# Screening crystals that contain magnesium by band gap

We look for a band gap of 2.56 eV, to within 0.20 eV, among 12 crystals that contain magnesium, calculating the candidates one by one with PBEsol in GPAW.

For every candidate we already know the mean atomic mass, given in the following table.

```
candidate	structure	mean atomic mass (u)
Sr2MgB2O6	C2/m	28.8
LaLuMgO4	Aem2	57.5
MgO	P4_2/mnm	20.2
Mg3CdGe2	Pn-3m	55.1
Mg2CrWO8	Amm2	34.4
Mg3SbH3	Pm-3m	28.2
MgAg2SiTe4	Ama2	97.3
LiMgSn	half-Heusler	50.0
MgZnO2	P6_3mc	30.4
CaMgF4	P4/mmm	23.4
MgAu3	Cu3Au type	153.8
Mg3ZnGe2O8	P-3m1	29.4
```

To choose the next candidate, we rely on a trend seen in earlier results for crystals that contain magnesium: a higher mean atomic mass mostly comes with a smaller band gap.

Our first choice is Mg3CdGe2. Its band gap is 0.00 eV.

Since this falls short, the next candidate should have a lower mean atomic mass. We take MgO, with 20.2 u, and get 3.38 eV.

A linear estimate from the last two results places the target near a mean atomic mass of 28.7 u. The closest remaining candidate is Sr2MgB2O6, at 28.8 u, which gives 4.70 eV.

For Sr2MgB2O6 the result moved the wrong way, against the rule of thumb, which shows that the mean atomic mass does not settle everything. The search continues. To bring the result down, we choose LiMgSn, whose mean atomic mass is higher at 50.0 u. The calculation gives 0.00 eV.

The straight line through the last two results meets the target at a mean atomic mass of about 38.5 u, so Mg2CrWO8, with 34.4 u, comes next. It gives 2.59 eV.

So this is the crystal in question, and no further candidates need to be checked.